This section finds the biaxial strain in its plane giving Zr2Se3S (single layer) a minimum direct gap of 0.641 eV, within 0.030 eV, using PBEsol calculations in GPAW 26.7.0. No runs are provided outside the set -1.5, 0, +1.5 and +3 %.

A first calculation at 0 % gives 0.440 eV. Since the result falls short of the target and one run cannot show the trend, −1.5 % is tried next. Result: 0.244 eV. A straight line through the last two runs reaches the target at about +1.5 %. The nearest available setting is +1.5 %, which gives 0.625 eV. That lies within the tolerance, so no further runs are made.